At which pressure does the density of HfO2 (P4_2/nmc) come to 11.20 g/cm³, within 0.03 g/cm³? We answer this with LDA calculations in Quantum ESPRESSO 7.5. Runs are possible only at 0, 3, 6, 9 and 12 GPa.

The first result, at 0 GPa, is 11.00 g/cm³. The value so far is too low. Since pressure raises the density, the next run used 3 GPa, which gave 11.15 g/cm³. The last step moved toward the target without reaching it. At 9 GPa, further on, the result is 11.42 g/cm³. Between 3 GPa and 9 GPa lies the target, so we run at 6 GPa. It gives 11.29 g/cm³. Neither 3 GPa nor 6 GPa, adjacent among the available settings, comes within tolerance of the target, although 11.20 g/cm³ lies between their results. The nearer one is 3 GPa (11.15 g/cm³). Interpolating linearly, the target would be reached at about 4.1 GPa.